## Which of the crystals that contain calcium has the wanted maximum zone-centre phonon frequency without LO shift

I wanted one of 10 crystals that contain calcium with a maximum zone-centre phonon frequency without LO shift of 672.7 cm⁻¹, within 20.0 cm⁻¹. The candidates were calculated one by one with PBEsol in the unnamed plane-wave code. These are the mean nearest-neighbour distance values from earlier calculations, one per candidate:

<table>
<tr><th>candidate</th><th>mean nearest-neighbour distance (Å)</th></tr>
<tr><td>Ca3PbSe4 (Pmmm)</td><td>2.9453</td></tr>
<tr><td>Ca2AsH (P4/mmm)</td><td>2.5224</td></tr>
<tr><td>Ca5Br8Cl2 (P4/n)</td><td>2.8897</td></tr>
<tr><td>Ca2VO4 (I4/mmm)</td><td>1.9926</td></tr>
<tr><td>CaNiF3 (cubic perovskite)</td><td>2.1885</td></tr>
<tr><td>Ba2Na4SrCaBi4 (C2/m)</td><td>3.2080</td></tr>
<tr><td>CaAg2O2 (I4_1/amd)</td><td>2.1049</td></tr>
<tr><td>SrCaSbI (P4/mmm)</td><td>3.1630</td></tr>
<tr><td>CaF2 (Pnma)</td><td>2.2993</td></tr>
<tr><td>Ca2LaRuO6 (R-3)</td><td>2.0727</td></tr>
</table>

Looking at earlier results for crystals that contain calcium, those with a larger mean nearest-neighbour distance tend to have a lower maximum zone-centre phonon frequency without LO shift. I used that to pick candidates.

CaAg2O2 comes first, at 562.9 cm⁻¹.

Since the result is below the target, I picked a crystal with a smaller mean nearest-neighbour distance, Ca2VO4 with 1.9926 Å, and got 668.9 cm⁻¹.

It's within the tolerance, so this is the one. Total: two runs.